Using PET-MAD-S 1.6 in UPET, runs at several settings of the pressure are made until the mean nearest-neighbour distance of AlCuAgPt (Pmmm) lies within 0.0020 Å of 2.6220 Å. Calculations are available only at 0, 3, 6 and 9 GPa.

At 0 GPa, the first run yields 2.6504 Å. Given that pressure usually brings the atoms closer together and that the present value is too high, the next run uses 6 GPa. Its result is 2.6207 Å. The result lies within the tolerance, so the search stops here. Interpolating between the runs gives about 5.74 GPa for exactly 2.6220 Å.